## A worked search: maximum gap near the Fermi level across point defects in crystals that contain germanium

Here we search among crystals. There are 8 point defects in crystals that contain germanium to choose from. We want a maximum gap near the Fermi level of 0.720 eV (within 0.040 eV). Each calculation uses GPAW 26.7.0 with PBE and covers one candidate. The table below lists the change in volume per atom for each candidate. These values come from earlier calculations.

| candidate | crystal structure | defect | change in volume (%) |
|---|---|---|---|
| SiGe | zinc blende | P-doped, cell of 32 atoms | −0.995 |
| SiGeO4 | C2 | F-doped, cell of 36 atoms | 2.792 |
| Si2Ge | C2/m | 12.5% Ga | 0.185 |
| Si4Ge3 | Cm | 6.25% P | −0.386 |
| GeO2 | P4_2/mnm | N-doped, cell of 24 atoms | 0.866 |
| Si7Ge | Pm | P-doped, cell of 32 atoms | −0.943 |
| Ge2N2O | Cmc2_1 | 25% H | 2.466 |
| Ge2SnTe2Se | P3m1 | Cl-doped, cell of 24 atoms | −0.703 |

For point defects in crystals that contain germanium, past results show a trend. When the change in volume per atom is larger, the maximum gap near the Fermi level is mostly larger as well. We let this guide the search.

Our first calculation is for Ge2N2O with 25% H. It gives 1.480 eV.

Too high, so the next pick has a smaller change in volume per atom. That is N-doped GeO2, at 0.866 %, and it comes out at 0.739 eV.

We have found the crystal we were looking for. The search is over.